## Minimum direct gap of KNbO3 (R3m) as a function of biaxial strain in the (11-20) plane

We want the biaxial strain in the (11-20) plane that brings the minimum direct gap of KNbO3 (R3m) to 4.65 eV. A deviation of up to 0.03 eV is accepted. The runs use G0W0@HSE06, in VASP. The geometries come from an earlier relaxation with r2SCAN. Only a fixed set of settings is allowed: -2, -1, 0, +1 and +2 %.

Run one, at 0 %, returns 5.14 eV. That is too high. A second point is needed to see the trend. At -1 % the value is 4.94 eV.

On a straight line through the last two results, the target lies at about -2.5 %. At -2 %, the nearest available setting, we get 4.66 eV. That lies within the tolerance. The search is complete after three runs.